Using SIESTA 5.4.2 with vdW-DF-cx, I went through 10 crystals that contain indium one at a time to find one with a mean nearest-neighbour distance of 2.73 Å, within 0.03 Å.

For reference, the mean atomic mass of each candidate, known beforehand:

```
candidate       structure  mean atomic mass (u)
Al2Ga2InP5           Imm2                 46.31
InAg3          Cu3Au type                109.61
GaInSbN               R3m                 80.08
AlIn4Sb4As            R3m                104.82
Ga2In4Sb2AsP3          Cm                 84.17
InAg9AuGe              Pm                112.94
LiIn2Pt           Heusler                107.92
MgIn2GeN4             I-4                 47.83
Ga3InTe2Se2          P3m1                 92.14
GaInAs2               R3m                 83.60
```

Earlier results for crystals that contain indium show that those with a higher mean atomic mass mostly have a larger mean nearest-neighbour distance as well. That guides which candidate to try.

LiIn2Pt goes first and comes out at 2.85 Å. Too high. Going to a lower mean atomic mass, I picked AlIn4Sb4As (104.82 u), which gives 2.74 Å. That is the one. Finished after two runs.